Find one of 15 crystals of space group Cm whose band gap is 0.611 eV, within 0.070 eV. You compute the candidates one after another using rev-vdW-DF2 in VASP 6.6.1. The crystal structures were relaxed with PBE before these calculations. The mean atomic mass is known for all candidates and appears in the following table.

```
candidate    mean atomic mass (u)
Y2Sc3InN6                   42.63
GaB5As6                     47.78
Y2Sc3GaN6                   38.87
Ta4Nb4P3C5                  78.03
Sn5SbAs6                    97.07
Ge7Pb3                     113.00
ScGa3In2N6                  47.32
AlGa2In3Sb6                103.45
Y2Sc3AlN6                   35.31
ScAl3In2N6                  36.63
AlGaB4As6                   49.12
SiSn11                     111.16
Si4SnC3                     33.39
Al5GaN6                     24.06
Si4Ge                       36.99
```

Among crystals of space group Cm, those with a higher mean atomic mass mostly have a smaller band gap in earlier results, and this guides our choice.

1. The search begins with AlGa2In3Sb6. The calculation yields a band gap of 0.000 eV.
2. Since the value falls short of the target, Ta4Nb4P3C5 comes next, with a lower mean atomic mass of 78.03 u. It gives 0.000 eV.
3. That is too low, so the next candidate has a lower mean atomic mass: AlGaB4As6, with 49.12 u. It gives 0.297 eV.
4. The result lies below the target. You move to a lower mean atomic mass and pick Y2Sc3GaN6 (38.87 u), which yields 0.452 eV.
5. A linear estimate from the last two results points to a mean atomic mass near 28.36 u. The closest remaining candidate is Al5GaN6 (24.06 u), which yields 3.603 eV.
6. Joining the last two results by a straight line, you expect the target at a mean atomic mass of about 38.12 u. You pick Si4Ge, at 36.99 u, and get 0.565 eV.

The value is close enough to 0.611 eV, so this crystal is the answer.